Objective: the biaxial strain in the plane normal to [001] at which SnO2 (rutile) has a band gap of 0.97 eV, to within 0.01 eV. Method: PBEsol as implemented in the unnamed plane-wave code. Calculations are available only at the following settings: -3, -2.4, -1.8, -1.2, -0.6 and 0 %.

At −3 %, the initial calculation yields 1.20 eV. An extreme setting was tried first. Its result was too high, which leaves only the settings on one side of it. Of these, −2.4 % is run next and gives 1.14 eV.

Taking the last two results as linear gives about −0.70 % for the target. The nearest available setting is −0.6 %, with 0.97 eV. This meets the target of 0.97 eV within tolerance, and the search stops.